The task is to find which of 10 crystals that contain bismuth has a band gap of 1.21 eV, within 0.08 eV. We calculate the band gap one candidate at a time with LDA in GPAW 26.7.0. The crystal structures come from an earlier relaxation with r2SCAN. Below, the table shows the mean atomic mass already available for all candidates.

```
candidate            mean atomic mass (u)
Ba2NbBiO6 (I4/m)                    67.25
GeBi2Te2Se2 (I-4m2)                129.10
Mg2BiSb3O12 (Cmm2)                  45.27
InBi (zinc blende)                 161.90
AgBi3As2Te2 (P-4m2)                142.48
SrNi2BiP (I4mm)                     88.99
CuBiS2 (R-3m)                       84.16
Na3BiO4 (P2/c)                      42.74
In2BiAs (P-4m2)                    128.39
LaAl2BiO6 (P-3m1)                   49.78
```

Within crystals that contain bismuth, a higher mean atomic mass mostly means a smaller band gap, as earlier results show. This trend steers the selection. First, CuBiS2 yields 0.15 eV. That is too low, so the next candidate has a lower mean atomic mass: Na3BiO4, at 42.74 u. It gives 1.18 eV. This crystal fits the target of 1.21 eV, and the search stops here.